## Tuning the maximum atomic spin moment of FeIr (R-3m) by biaxial strain in the (0001) plane

For FeIr (R-3m), the biaxial strain in the (0001) plane is varied until the maximum atomic spin moment is 2.46 μB within 0.02 μB. All runs use PBEsol in Quantum ESPRESSO 7.5. The available settings are limited to -3, -1.5, 0, +1.5 and +3 %.

A first run at 0 % yields 2.54 μB. The result lies above the target, and a single run gives no direction. The run at −3 % gives 2.38 μB. By a straight line through the last two runs, the target lies near −1.5 %. At −1.5 %, the nearest available setting, the result is 2.46 μB. The result is within the tolerance, and the search stops.

All runs described above are listed below in the order in which they were made.

| strain (%) | max. spin moment of an atom (μB) |
|---|---|
| 0 | 2.54 |
| −3 | 2.38 |
| −1.5 | 2.46 |